The goal is a density of 4.40 g/cm³, within 0.30 g/cm³. There are 12 crystals of three elements to choose from, and each is calculated with SevenNet-0 in SevenNet only when needed. For every candidate, the mean atomic mass is already available:

| candidate | mean atomic mass (u) |
|---|---|
| TiTaW2 (Cmm2) | 149 |
| TiVO4 (I4_1md) | 27 |
| LiTe2O6 (Fd-3m) | 40 |
| GaBP2 (P-4m2) | 36 |
| MgSiO3 (Pnma) | 20 |
| PdSeS (P2_13) | 72 |
| Co4Rh3Ru5 (C2) | 87 |
| HfTiSe4 (P2_1/m) | 90 |
| LaScAl4 (F-43m) | 49 |
| Cd2Pb3Te5 (C2/m) | 148 |
| SiSnC2 (R3m) | 43 |
| V3CdN (Pm-3m) | 56 |

The choice is guided by earlier results for crystals of three elements, where a higher density is mostly found together with a higher mean atomic mass.

Starting with SiSnC2, the result is 5.25 g/cm³. That is too high, so the next candidate should have a lower mean atomic mass: GaBP2, with 36 u. It gives 3.77 g/cm³. Since the result is too low, we pick a crystal with a higher mean atomic mass, namely LiTe2O6 (40 u), and get 4.20 g/cm³. The search among the candidates therefore ends with this crystal, whose result lies within the tolerance.